Objective: find the share of S replaced by Se at which the volume per atom of Na2Cd3S4 (P-43m) reaches 26.713 Å³, within 0.200 Å³. Method: PBEsol calculations in VASP 6.6.1. Calculations can be carried out for 0, 25, 50, 75 and 100 % only, and at no other setting.

At 25 %, the first result is 25.310 Å³. This is below the target. One run does not show which direction to go, so a second run is made at 75 %. It gives 26.846 Å³. The result meets the target of 26.713 Å³ within tolerance. The search ends after two runs.